Calculations with PBEsol, performed in VASP, are used to determine the share of Cl replaced by Br at which the volume per atom of CsCl (CsCl type) equals 33.7 Å³ to within 0.2 Å³. Calculations are available only at the following settings: 0, 33.3, 66.7 and 100 %.

The initial setting is 66.7 %. This gives 36.9 Å³. As the result exceeds the target and its dependence on the setting is not yet known, a second point is taken at 0 %, which gives 33.7 Å³. The result lies within the tolerance, so the search is concluded.